# Adjusting pressure to reach a chosen lattice parameter a in MgGeN2 (R3m)

The question is at which pressure the lattice parameter a of MgGeN2 (R3m) comes to 3.158 Å, within 0.005 Å. The runs use PBE in VASP. The choice of setting is limited to 0, 5, 10 and 15 GPa.

At 5 GPa, the first run gives 3.195 Å.

Result so far: too high. From physics, pressure usually shortens the lattice parameters. The search therefore continues with 15 GPa, which gives 3.132 Å.

The last two runs define a straight line. It meets the target near 10.9 GPa. The closest setting is 10 GPa, which gives 3.161 Å.

The setting 10 GPa gives 3.161 Å, which meets the target. The search used three runs.